# A screen of crystals that contain tungsten for a chosen density

To find which of 9 crystals that contain tungsten reaches a density of 7.13 g/cm³ within 0.30 g/cm³, the candidates are calculated in turn with PBE in GPAW.

The mean atomic mass of each candidate is already known and is listed below.

| candidate | structure | mean atomic mass (u) |
|---|---|---|
| Ti2VWSi4 | Pmm2 | 55 |
| TiCo6W | P-6m2 | 73 |
| NbW2MoC4 | Cmm2 | 76 |
| Hf3W3BiSb | R3 | 177 |
| Cr3Ga2W3 | Pmm2 | 106 |
| Ti3VWSi3 | P6_322 | 58 |
| WMo3 | R-3m | 118 |
| TaWMoAs3 | P3m1 | 114 |
| Ru11W | R32 | 108 |

For crystals that contain tungsten, earlier results indicate that the density is mostly higher where the mean atomic mass is higher. The search uses this to decide which candidate to try. For the first candidate, NbW2MoC4, the calculation gives 11.69 g/cm³. The result is above the target. The search therefore moves to a crystal with a lower mean atomic mass, Ti2VWSi4 (55 u), which gives 6.33 g/cm³. From the last two points, a straight line predicts a mean atomic mass of roughly 58 u. The nearest remaining crystal is Ti3VWSi3, with 58 u. It yields 6.45 g/cm³. To bring the value up, the next candidate should have a higher mean atomic mass. The choice is TiCo6W, at 73 u, which gives 10.54 g/cm³. At this point the workflow stops. The rule used to choose candidates, together with the results gathered, places the wanted mean atomic mass between 58 u and 73 u. None of the candidates not yet computed has a value in that interval, so no further run is started. The nearest result was that of Ti3VWSi3, 6.45 g/cm³.